### Sifting through crystals that contain silicon in pursuit of a given band gap on the k-point mesh

Which of 9 crystals that contain silicon has a band gap on the k-point mesh of 0.71 eV, to within 0.10 eV? To find out, the band gap on the k-point mesh is calculated for one candidate at a time with PBE+U in VASP 6.6.1. A gap below 0.1 eV counts as zero.

Earlier calculations already give the formation energy of each candidate, as the table below shows.

| candidate | structure | formation energy (eV/atom) |
|---|---|---|
| Ba5EuSi2Ge6 | Cmmm | −0.53 |
| GdHf2SiC | Cmcm | −0.38 |
| Eu3SiGe | Cmmm | −0.47 |
| NaCrSiO4 | P2_13 | −2.52 |
| K3FeSi2O7 | P6_3/mmc | −2.56 |
| Sr2FeSi2O7 | P-42_1m | −3.13 |
| Sr2Cr2SiO7 | P2_1 | −2.87 |
| Li2FeSiO4 | Pmn2_1 | −2.58 |
| Mn3SiSn3O8 | Cmc2_1 | −1.87 |

Looking at earlier results for crystals that contain silicon, a higher formation energy generally comes with a smaller band gap on the k-point mesh. This trend, limited to crystals that contain silicon, shapes the search.

The search opens with GdHf2SiC, and the result is 0.00 eV. To bring the value up, the next choice has a lower formation energy: Ba5EuSi2Ge6, at −0.53 eV/atom, giving 0.00 eV. Too low, so we turn to a lower formation energy, choosing NaCrSiO4 (−2.52 eV/atom), which gives 1.94 eV. To bring the value down, the next choice has a higher formation energy: Mn3SiSn3O8, at −1.87 eV/atom, giving 0.68 eV. This crystal is the one the search set out to find.